### Which of the films that contain lithium has the required density of states near the Fermi level

Target: a density of states near the Fermi level of 0.33 states/eV per atom, within 0.02 states/eV per atom, among 12 films that contain lithium. Candidates were calculated one by one with PBEsol in the unnamed code.

The table gives the mean nearest-neighbour distance of each candidate, taken from earlier calculations.

```
candidate            crystal structure                     film  mean nearest-neighbour distance (Å)
LiFeO2(11-20)                     R-3m                    5.6 Å                               1.9012
Li2AgAu2(0001)                       –  12 Å, Li at the surface                               2.6526
SrCaLi4(10-10)                       –  11 Å, Sr at the surface                               3.1600
LiAlSi(001)                     P4/nmm                   19.9 Å                               2.6068
BaCaLi4(10-10)                       –  11 Å, Ba at the surface                               3.1391
Li5Mg2(110)                          –  11 Å, Mg at the surface                               3.0187
Li3Ga2Pd(010)                        –   9 Å, Pd at the surface                               2.5315
Li2CdAg(110)                     F-43m                    9.1 Å                               2.7424
Li4InAg2Bi(11-20)                  R3m                    4.6 Å                               2.7226
LiSc(100)                       P4/nmm                    4.8 Å                               2.9511
LiCu2F5(001)                      Cmcm                   14.6 Å                               1.8995
Li7La3In2Bi6(10-10)                  –  12 Å, In at the surface                               2.9172
```

Going by earlier results for films that contain lithium, candidates with a larger mean nearest-neighbour distance should mostly have a higher density of states near the Fermi level, so the choice is made on that basis. We began with Li2CdAg(110), which gives 0.53 states/eV per atom. Above the target, hence a smaller mean nearest-neighbour distance: Li3Ga2Pd(010), with 2.5315 Å, gives 0.49 states/eV per atom. The value is too high, so the next candidate, LiFeO2(11-20), has a smaller mean nearest-neighbour distance (1.9012 Å). It yields 0.42 states/eV per atom. Too high. A smaller mean nearest-neighbour distance should help, so LiCu2F5(001) (1.8995 Å) comes next, giving 0.32 states/eV per atom. That identifies the crystal sought, and no further candidates are needed.